This record follows a search for the biaxial strain in the (001) plane that brings the basal-plane lattice thermal conductivity at 300 K of Al3SbP2 (I-4m2) to 29.56 W/(m K), within 0.05 W/(m K). All runs used PET-OMat-S+D3(BJ) in UPET 0.3.1. Calculations are available only at the following settings: -0.8, 0, +0.8 and +1.6 %.

We start at +1.6 %, which gives 30.54 W/(m K). With the first run at the edge of the range and its value too high, there is just one direction left. We continue with +0.8 % and obtain 30.13 W/(m K). A straight line through the two latest points meets the target at roughly −0.31 %, so the next run is at the nearest available setting, 0 %. It yields 29.67 W/(m K). The value moved toward the target, though not far enough. A run further on, at −0.8 %, gives 29.54 W/(m K). That is close enough to the target of 29.56 W/(m K), and the search ends after four runs.